Matching a wanted electron affinity among films with (010) faces

Can one of 14 films with (010) faces reach an electron affinity of 3.63 eV? A match within 0.09 eV counts. We test candidates one after another with HSE06@PBE, run in GPAW 26.7.0. The atom positions and cell shapes come from an earlier relaxation with PBEsol. The band gap of every candidate is already known from earlier calculations. Here they are.

```
candidate         crystal structure                    film  band gap (eV)
ZrHfO4(010)                  P2_1/c                   4.8 Å           6.08
Al3Ga2P4N(010)                   Cm                   3.7 Å           3.12
Mg3Zn2O5(010)                  Immm                   8.5 Å           4.20
Al2InAsP2(010)                 Imm2                  12.0 Å           1.42
Li4TaAlO6(010)                 Amm2                   5.2 Å           5.17
AlGaInAs3(010)                 Imm2                   6.2 Å           0.77
BaGa2As2(010)                P2_1/c                  19.7 Å           1.42
Ge2TeS(010)                      Cm                   8.0 Å           1.19
AlGaPN(010)                      Cm                   5.2 Å           2.02
ZrHfSO3(010)                      –  10 Å, S at the surface           3.70
Ge4SnTe3Se2(010)                 Cm                   6.2 Å           0.81
AgBi2S3Br(010)               P2_1/m                   4.0 Å           2.38
AlIn2As3(010)                  Imm2                   6.3 Å           0.99
Ba2LaTaO6(010)                 C2/m                   6.1 Å           3.70
```

Earlier results for films with (010) faces show a pattern. Those with a larger band gap mostly have a smaller electron affinity. This guides the choice of the next candidate. For Ge2TeS(010), the first candidate, the electron affinity is 3.80 eV. The result is above the target. We turn to a crystal with a larger band gap: Al2InAsP2(010), at 1.42 eV. Its result is 4.20 eV. The result for Al2InAsP2(010) moved away from the target, against the rule of thumb. So the band gap is not all that counts. The search goes on. To bring the value down, we need a larger band gap. AgBi2S3Br(010) has 2.38 eV and gives 3.67 eV. So the search has found its crystal. It took three runs.